Calculations with PBE in Quantum ESPRESSO are used to find at which biaxial strain in the (001) plane the density of TlClO4 (F-43m) comes to 4.18 g/cm³, within 0.01 g/cm³. Calculations can be done at -1.5, 0, +1.5 and +3 % only.

A first calculation at 0 % yields 4.25 g/cm³.

The current result is too high. It is known that stretching a crystal usually lowers its density. This points to +1.5 %, which gives 4.18 g/cm³. This is within the tolerance, so the search ends.